Using UPET at the PET-OMat-S+D3(BJ) level, we looked for a crystal among 9 point defects in crystals that contain oxygen whose defect formation energy is −3.099 eV, within 0.500 eV, one calculation at a time.

From earlier calculations, the candidates have the following outward shifts of the neighbours:

| candidate | crystal structure | defect | mean outward shift of neighbours (Å) |
|---|---|---|---|
| NaNbO3 | R-3 | Na vacancy, cell of 39 atoms | 0.053 |
| NaAlSi2O6 | C2/c | Si vacancy, cell of 39 atoms | 0.064 |
| Bi2Se2O | – | Se vacancy (1-fold site), sheet, cell of 19 atoms | −1.237 |
| LaYAl2O6 | R32 | La vacancy, cell of 39 atoms | 0.073 |
| HfO2 | P2_1/c | O vacancy (4-fold site), cell of 23 atoms | −0.006 |
| SiGeO4 | I4_1md | Si-on-Ge antisite, cell of 48 atoms | −0.075 |
| Mg2Zn3CdO6 | R3 | Zn vacancy, cell of 23 atoms | 0.269 |
| ScAl3O6 | P-3m1 | Sc vacancy, cell of 39 atoms | 0.152 |
| MgScGaO4 | R3m | Sc vacancy, cell of 27 atoms | 0.247 |

Going by earlier results for point defects in crystals that contain oxygen, candidates with a larger outward shift of the neighbours should mostly have a higher defect formation energy, so the choice is made on that basis.

The search starts with the Na vacancy in NaNbO3, giving 4.125 eV.

That is too high, so next is a crystal with a smaller outward shift of the neighbours: the Si-on-Ge antisite in SiGeO4, at −0.075 Å. It gives −3.024 eV.

That identifies the crystal sought, and no further candidates are needed.